Searching among crystals that contain beryllium for a chosen minimum direct gap

Calculations with r2SCAN, run in the unnamed plane-wave code, are used here to find which of 9 crystals that contain beryllium has a minimum direct gap of 0.493 eV, within a tolerance of 0.100 eV, testing one candidate at a time.

Previous calculations have established the mean nearest-neighbour distance of every candidate. These values are collected in the following table.

\begin{tabular}{lr}
\hline
candidate & mean nearest-neighbour distance (Å) \\
\hline
Be3CdSeS3 (R3m) & 2.180 \\
ZnBeS2 (Pmc2\_1) & 2.168 \\
ZnBe3Te2S2 (R3m) & 2.280 \\
BeSnSb2 (I-42d) & 2.558 \\
Be2InCuS4 (I-42m) & 2.206 \\
BeAg2GeS4 (I-4) & 2.241 \\
MgBe3O4 (P3m1) & 1.653 \\
BeTe (zinc blende) & 2.450 \\
La2BeSb2S (P-6m2) & 2.708 \\
\hline
\end{tabular}

Earlier results for crystals that contain beryllium show that those with a larger mean nearest-neighbour distance mostly have a smaller minimum direct gap. This trend guides the choice among the candidates.

We start with BeAg2GeS4. Its minimum direct gap is 1.963 eV. Too high, so we move to a larger mean nearest-neighbour distance. The choice is BeSnSb2, whose mean nearest-neighbour distance is 2.558 Å, and its result is 0.506 eV. The search stops at BeSnSb2, whose result of 0.506 eV meets the target, after two runs.